The target is a lattice parameter a of 3.6891 Å for CrMoO6 (P4/mmm), to within 0.0020 Å. The setting varied is pressure, and each run uses r2SCAN in VASP. The data cover the settings 0, 2.5, 5 and 7.5 GPa and no others.

Starting at 0 GPa yields 3.7155 Å.

The value so far is too high. Since pressure usually shortens the lattice parameters, the next setting is 5 GPa, on the side this points to. It gives 3.6886 Å. With that, the result lies within the tolerance, and the search stops after two runs.